# Finding the pressure that gives TiAl (WC type) a set mean nearest-neighbour distance

At which pressure does the mean nearest-neighbour distance of TiAl (WC type) come to 2.794 Å, within 0.006 Å? We find out with SevenNet-0 in SevenNet. Our data set gives results at 0, 4, 8 and 12 GPa only.

The first run, at 0 GPa, gives 2.851 Å. Here pressure usually brings the atoms closer together. Our result is too high, so 4 GPa is the sensible next step. It yields 2.813 Å.

One step more in the same direction: 12 GPa. The result is 2.752 Å. A straight line through the last two runs reaches the target at about 6.5 GPa. The nearest available setting is 8 GPa. It gives 2.781 Å. The target of 2.794 Å sits between the results of 4 GPa and 8 GPa, two adjacent settings. Neither is close enough. So the search stops here. The nearer one is 8 GPa, which gives 2.781 Å. A straight line between them meets the target at about 6.4 GPa.